**CuSn (NiAs type): finding the right strain along [0001] under uniaxial stress for a target transverse strain**

Looking for the strain along [0001] under uniaxial stress that puts the transverse strain of CuSn (NiAs type) at −0.6 % to within 0.1 %, using SevenNet-0 calculations in SevenNet. The available settings are limited to -2, -1, +1 and +2 %, and the answer must be sought among these.

At −1 % the first run comes out at 0.3 %.

+2 % is the next setting to try, since the current value is too high and a crystal that is stretched in one direction usually shrinks across it. It comes out at −0.6 %. That is within the tolerance, so the search stops here after two runs.